## Point defects in crystals that contain nitrogen with a desired substitution energy

The target is a substitution energy of 10.24 eV within 0.30 eV. Candidates are 12 point defects in crystals that contain nitrogen, calculated successively with r2SCAN in the unnamed plane-wave code.

From earlier calculations, the candidates have the following changes in volume per atom:

```
candidate,crystal structure,defect,change in volume (%)
ScCu2N2Cl,P-6m2,"Zr-doped, cell of 24 atoms",1.00
Si2N2O,Cmc2_1,"Mn-doped, cell of 40 atoms",0.86
V3Bi3N8,Pm,"Sn-doped, cell of 28 atoms",0.70
TiNb3N4,Imm2,"V-doped, cell of 32 atoms",-0.61
WMo7N8,Pmm2,"Sn-doped, cell of 32 atoms",2.38
Al6C3N2,R-3m,"Ga-doped, cell of 44 atoms",0.24
Ge3N4,P31c,"B-doped, cell of 28 atoms",-4.01
Sc3In2N5,C2/m,"Pb-doped, cell of 30 atoms",2.00
Zr2Ti3N5,R-3m,"Sn-doped, cell of 40 atoms",1.71
TaNb4N5,P-6m2,"Ti-doped, cell of 40 atoms",-0.50
Si3N4,P31c,"Au-doped, cell of 28 atoms",3.26
In4PN3,P-43m,"Si-doped, cell of 32 atoms",0.70
```

Among point defects in crystals that contain nitrogen, a larger change in volume per atom has mostly gone with a higher substitution energy in earlier results, and this guides the search.

The first candidate, Pb-doped Sc3In2N5, gives 2.82 eV. To raise the result, the next candidate has a larger change in volume per atom: Au-doped Si3N4 at 3.26 %, yielding 10.27 eV. This is the crystal sought, found after two runs.